We look for the biaxial strain in the (0001) plane that gives Si3Ge (P3m1) an in-plane stress of −6.4 GPa, within 0.6 GPa, using Tersoff calculations in LAMMPS. Keep in mind that calculations are possible at -3, -1.5, +1.5 and +3 % only.

At +1.5 %, the first run gives 3.0 GPa. So far the result is too high, and it is known that more stretching needs more tensile stress. The search therefore continues with −1.5 % and obtains −3.2 GPa. From a linear estimate based on the last two runs, the target lies near −3.0 %. The closest setting we can use is −3 %, giving −6.7 GPa. Since this is within the tolerance, no further runs are needed. In total the search took three runs.